## Strain along [010] under uniaxial stress as a means of fixing the band gap of GeSe (Pnma)

The question is at which strain along [010] under uniaxial stress the band gap of GeSe (Pnma) comes to 0.97 eV to within 0.01 eV. It is answered by calculations with r2SCAN in GPAW 26.7.0. The structures used here come from an earlier relaxation carried out with r2SCAN+rVV10. The available settings are limited to -1.5, -0.75, 0, +0.75 and +1.5 %, and each run uses one of these.

At -1.5 % the first result is 0.93 eV. Since the result at the extreme setting was already too low, the search continues on the one remaining side with 0 %, which gives 1.03 eV. The last two runs, joined by a straight line, place the target at about -0.90 %. At -0.75 %, the nearest setting available, the result is 0.97 eV. With this result inside the tolerance, the search is concluded.